Data on NiGe (Pnma): volume per atom versus pressure

The aim here is to find the pressure at which the volume per atom of NiGe (Pnma) reaches 13.032 Å³ within 0.040 Å³, using PBE calculations in SIESTA. Runs are available at 0, 3, 6 and 9 GPa and at no other settings, which means the setting in question can only be one of these.

The search begins at 0 GPa, where the result is 13.835 Å³. It is known that pressure lowers the volume per atom. With the current value too high, this pointed the search toward 3 GPa, and the run there gave 13.558 Å³. Drawing a straight line through the two most recent points puts the target at roughly 8.7 GPa, and the run at 9 GPa, the nearest available setting, yields 13.057 Å³. The result is within the tolerance of the target, which concludes the search.